Target: a surface energy of 1.889 J/m² ± 0.004 J/m² for ZnGeN2 (Pna2_1), by adjusting the thickness of a film with (100) faces. Calculations: MACE-MPA-0+D3(BJ), MACE. Runs are restricted to 5.5, 8.2, 10.9 and 13.6 Å, and no other settings can be requested.

The search begins at 5.5 Å, with a result of 1.788 J/m². 8.2 Å is tried next and gives 1.891 J/m². It was the only direction left, because the first run used an extreme setting and its value was too low. This meets the target of 1.889 J/m² within tolerance, and the search ends after two runs in total.